Matching a required effective electron mass within crystals of space group P3m1 that contain nitrogen

Objective: identify which of 9 crystals of space group P3m1 that contain nitrogen has an effective electron mass of 0.31 mₑ, within 0.01 mₑ. The effective electron mass is calculated with r2SCAN in the unnamed code, one candidate at a time. For each candidate, minimum direct gap is already available from earlier calculations:

| candidate | minimum direct gap (eV) |
|---|---|
| MgGeAsN | 1.61 |
| YGa2BN4 | 2.09 |
| Y2GaN3 | 1.31 |
| AlGa2In3N6 | 0.54 |
| Ga5InN6 | 1.19 |
| GaInBN3 | 1.23 |
| ScIn5N6 | 0.58 |
| ScAlInN3 | 2.19 |
| AlInBN3 | 1.43 |

Guide for crystals of space group P3m1 that contain nitrogen: a larger minimum direct gap mostly means a larger effective electron mass, according to earlier results.

1. Starting with ScIn5N6, the calculated effective electron mass is 0.10 mₑ.
2. The last value is too low. Moving to a larger minimum direct gap, the next candidate is GaInBN3, with 1.23 eV. It gives 0.18 mₑ.
3. To raise the value, a crystal with a larger minimum direct gap is taken: MgGeAsN, at 1.61 eV. Its result is 0.31 mₑ.

This is the crystal sought, and the search ends.